The aim is to find the pressure at which KCaNbWO6 (F-43m) has a mean nearest-neighbour distance of 2.133 Å, within 0.002 Å. The mean nearest-neighbour distance is calculated with PBE in Quantum ESPRESSO. Runs are possible only at the following settings: 0, 2.5, 5, 7.5 and 10 GPa.

At 0 GPa, the first calculation yields 2.149 Å. The current value is too high. Since pressure usually brings the atoms closer together, the next run moves to 5 GPa, which gives 2.132 Å. That lies within the tolerance, so no further run is needed. Total: two runs. Between the runs, the interpolated setting for exactly 2.133 Å is about 4.71 GPa.